I looked for one of 11 sheets that contain aluminium with an ionisation energy of 5.70 eV within 0.10 eV, calculating the candidates one by one with PBE+D3(BJ) in Quantum ESPRESSO 7.5.

Earlier calculations already give us the band gap for every candidate, listed here:

| candidate | form | band gap (eV) |
|---|---|---|
| Al2PCl | 2 layers | 0.66 |
| AlB3P2N2 | single layer | 1.67 |
| AlBN2 | single layer | 3.31 |
| Al2SeS | single layer | 2.08 |
| AlAuSe2 | 2 layers | 0.53 |
| AlClO | 3 layers | 5.75 |
| MgAl2H8 | 3 layers | 4.50 |
| AlBr3 | single layer | 3.99 |
| AlCl3 | 3 layers | 5.25 |
| Al2Cu2Bi2S3Cl8 | 2 layers | 1.27 |
| AlAgCl4 | 4 layers | 2.92 |

Earlier results for sheets that contain aluminium show that those with a larger band gap mostly have a higher ionisation energy, and I used that to guide the choice.

The first candidate was AlBr3, with an ionisation energy of 7.01 eV. Being above the target, this pointed towards a smaller band gap, so I took AlB3P2N2 next, with a band gap of 1.67 eV, and got 5.32 eV. Going by a straight line through the last two results, the target should lie at a band gap near 2.19 eV. I chose Al2SeS (2.08 eV), the closest of those not yet tried, and got 6.06 eV. I've come to the end of the search without finding a match. Going by the results so far and the rule we've been searching by, the crystal we want should have a band gap between 1.67 eV and 2.08 eV, but none of the candidates I haven't yet tried falls in that range. Over three runs in all, the nearest I got was Al2SeS, at 6.06 eV.